The task is to find which of 9 crystals that contain sulfur has a minimum direct gap of 0.624 eV, within 0.100 eV. The minimum direct gap is calculated for one candidate at a time with LAK in VASP 6.6.1. The structures used here are those obtained from a relaxation with PBEsol.

The following table gives the known mean atomic mass of each candidate.

```
candidate   structure  mean atomic mass (u)
Zn3Hg3Se5S       P3m1                   102
FeS2             Pnnm                    40
LiNbS3           C2/m                    39
MgZn5Se3S3         Pm                    57
Ge2TeS             Cm                    76
MgHg5Se3S3         Pm                   113
SnPb2TeS2        Imm2                   121
Pb4Se3S         Pm-3m                   137
Mg3Zn5SeS7       P3m1                    44
```

For crystals that contain sulfur, previous results indicate that the minimum direct gap is mostly smaller when the mean atomic mass is higher. This is used to order the candidates.

The first calculation, for SnPb2TeS2, yielded 0.423 eV.

The result falls short of the target. The next candidate is therefore MgHg5Se3S3, whose mean atomic mass is lower at 113 u. Its result was 0.217 eV.

The rule of thumb did not hold for MgHg5Se3S3, whose result lies further from the target. The mean atomic mass alone is not decisive, so the search proceeds. As the value is too low, the search moved to a lower mean atomic mass, choosing Zn3Hg3Se5S (102 u). The calculation gave 0.234 eV.

The value lies below the target. The next calculation was for Ge2TeS, which has a lower mean atomic mass (76 u), and the result was 0.649 eV.

The result matches the target of 0.624 eV, so this is the crystal that was looked for. The search took four runs.